I ran GFN1-xTB in tblite to find the biaxial strain in the (100) plane at which Si4SnC5 (I-4m2) reaches a volume per atom of 11.520 Å³. The tolerance was 0.030 Å³. The settings available to me are -1.5, -0.75, 0, +0.75 and +1.5 %, and nothing in between.

At 0 %, the first result is 11.658 Å³.
The current value is too high. The relevant fact here is that stretching a crystal usually gives it more volume. Following it, the next setting is -0.75 %. That run gives 11.524 Å³.
That is within the tolerance, so the search stops here.